At what strain along the line at right angles to a shortest lattice vector under uniaxial stress does the minimum direct gap of MoSeS (single layer) reach 1.68 eV, to within 0.01 eV? We answer this with calculations using PBEsol in Quantum ESPRESSO 7.5. It should be borne in mind that the computations are limited to 0, +0.5, +1 and +2 %.

We begin at +2 % and obtain 1.62 eV. With the first run made at a limit of the range and its value too low, settings on only one side are left for consideration. +0.5 % is selected next. The result is 1.68 eV. We are within the tolerance, so the search is complete.